### Finding the biaxial strain in the (0001) plane that gives Al3InAs4 (R3m) a chosen mean nearest-neighbour distance

Here we search for the biaxial strain in the (0001) plane that brings the mean nearest-neighbour distance of Al3InAs4 (R3m) to 2.495 Å, to within 0.001 Å. Each trial is a calculation with PBE in VASP. Only -1.6, -0.8, 0, +0.8 and +1.6 % are available as settings for the runs, and any answer must be chosen from among them.

The first run is made at +1.6 % and gives a value of 2.506 Å.

With a value that is too high, we can use what physics tells us to pick the next setting. In this case stretching a crystal usually moves its atoms apart, which points toward 0 %, and that setting gives 2.498 Å.

From a linear estimate based on the latest two runs, the target should be reached at about −0.60 %. We choose −0.8 % as the nearest setting and obtain 2.495 Å.

That result is close enough to the target, 2.495 Å, and the search ends after three runs.